For GeO (Cmc2_1), the aim was to find the pressure at which the band gap reaches 1.52 eV, to within 0.01 eV. The calculations were made with PBE in Quantum ESPRESSO. All structures had first been relaxed with rev-vdW-DF2, and the calculations were made on those. Please keep in mind that the runs are restricted to 0, 1, 2 and 4 GPa.

I began at 0 GPa, which gave 1.80 eV. With the extreme setting of the first run giving too high a result, every remaining candidate lay on a single side of it. Of these, 2 GPa was tried next, and the calculation returned 1.63 eV. A linear estimate based on the last two runs gives about 3.3 GPa, so I took the nearest available setting, 4 GPa. It gave 1.52 eV. As this is within the tolerance, no further runs were needed. The search took three runs in total.